Task: find which of 9 crystals of space group P2/m has a mean nearest-neighbour distance of 2.1900 Å, within 0.0400 Å. Mean nearest-neighbour distance is calculated one candidate at a time with PET-OMat-S in UPET.

Each candidate's mean atomic mass is known in advance:

```
candidate   mean atomic mass (u)
YScB2N4                     26.4
BaCaCd4Sb4                 111.4
Sr3Mg3N4                    39.2
CrAgSnS4                    58.1
Sc2AlGaN4                   30.3
BaSrCd4Sb4                 116.2
TiNb2N3                     45.9
LiFe2AgO4                   36.3
BaMgCd4Sb4                 109.8
```

Earlier results for crystals of space group P2/m mostly pair a higher mean atomic mass with a larger mean nearest-neighbour distance. The next candidate is chosen on that basis.

The first candidate is BaCaCd4Sb4, with a mean nearest-neighbour distance of 3.0109 Å. The value is too high. TiNb2N3, whose mean atomic mass is lower at 45.9 u, gives 2.1665 Å. That meets the target within the tolerance. This crystal is the one sought, and the search ends here.